This entry searches 11 crystals of three elements for a formation energy of -0.92 eV/atom, allowing a deviation of 0.10 eV/atom. Each candidate is calculated separately with PBEsol in the unnamed code. The table below gives, for each candidate, the volume per atom obtained in earlier calculations.

```
candidate  structure  volume per atom (Å³)
Zr3HfO8         R-3m                10.790
YPd2Ge2       I4/mmm                17.812
Ce2CuO4       I4/mmm                12.907
Pd6SiGe2       P-62m                14.411
NiPd2Sn4          Cm                19.335
ZnCd2O3       Cmc2_1                14.462
Zn2SeS            Cm                20.733
BaTiO3          P4mm                12.655
SiGeO4         F-43m                18.912
Ni3PdGe4          Cc                13.834
Al3RhIr2      P4/mmm                13.274
```

The selection is guided by a trend found earlier for crystals of three elements: those with a larger volume per atom tend to have a higher formation energy.

1. Pd6SiGe2 is calculated first and gives -0.66 eV/atom.
2. A smaller volume per atom is called for, as the last value was too high. For Ni3PdGe4, with a volume per atom of 13.834 Å³, the calculation gives -0.38 eV/atom.
3. The result for Ni3PdGe4 moved away from the target, contrary to the rule of thumb. The volume per atom is therefore not the only factor, and the search continues. Since the value is too high, BaTiO3 is calculated next, its volume per atom (12.655 Å³) being smaller. The result is -3.23 eV/atom.
4. A straight line through the last two results places the target at a volume per atom of about 13.611 Å³. Of the remaining candidates, Al3RhIr2 comes nearest (13.274 Å³), and it gives -0.98 eV/atom.

This value agrees with the target of -0.92 eV/atom within the tolerance, so this crystal is the one sought.